### Finding the right strain along [010] under uniaxial stress for a target band gap of Al3AsPN (Imm2)

Using HSE06 in VASP 6.6.1, we search for the strain along [010] under uniaxial stress that gives Al3AsPN (Imm2) a band gap of 1.222 eV, within a tolerance of 0.004 eV. Before these calculations, the crystal structures were relaxed with a different method, r2SCAN. In this set of calculations, runs are possible at -1, -0.5, 0, +0.5 and +1 % and nowhere in between.

Our first calculation is at +1 %, and it gives 1.236 eV. We started at the edge of the range and landed too high. From here the search can only go one way, so we try +0.5 %. This gives 1.224 eV. That meets the target, so we stop after two runs.